Problem: at which biaxial strain in the (001) plane does the density of CdSe2 (Pa-3) reach 6.106 g/cm³, within 0.008 g/cm³? Calculations with PBEsol in VASP 6.6.1 answer this. Only the following settings are available: -1, 0, +1 and +2 %.

A first calculation at 0 % yields 6.211 g/cm³. Known from physics: stretching a crystal usually lowers its density. With the current value too high, the search moves to +1 % and obtains 6.158 g/cm³.

The straight line through the last two points meets the target near +2.0 %. Next, then, is +2 %, with 6.103 g/cm³. That result is close enough to the target of 6.106 g/cm³, and the search stops after three runs.